The aim is to find which of 10 crystals that contain aluminium has an effective hole mass of 1.1 mₑ, within 0.1 mₑ. The effective hole mass is calculated for one candidate at a time, with r2SCAN in VASP. Each crystal structure had first been relaxed using PBE.

Earlier calculations provide the minimum direct gap of the candidates. The following table summarises them.

```
candidate    structure  minimum direct gap (eV)
BaZrAl2O6       P4/mmm                    2.476
LaTa2AlO8           P2                    4.205
Al2Ga5As5P2        R3m                    1.094
AlGaPN          Pmc2_1                    1.236
AlGaInP3          P3m1                    1.397
AlBSbAs            R3m                    1.319
Al2GaSb2As        P3m1                    0.452
AlInP2             R3m                    1.948
AlTlH4            C2/c                    1.865
ScAlGa4N6         P3m1                    2.618
```

Within crystals that contain aluminium, earlier results show a trend. Those whose minimum direct gap is larger mostly have an effective hole mass that is larger. This trend guides which candidate is taken next. The first calculation is for AlGaPN. It yields an effective hole mass of 0.4 mₑ. Since the result is too low, BaZrAl2O6 is chosen next for its larger minimum direct gap of 2.476 eV. It yields 0.9 mₑ. A straight line through the last two results puts the target at a minimum direct gap of about 2.972 eV. Of the crystals left, ScAlGa4N6 comes nearest (2.618 eV) and gives 1.1 mₑ. With this result, the target of 1.1 mₑ is met within the tolerance. The crystal sought has thus been found.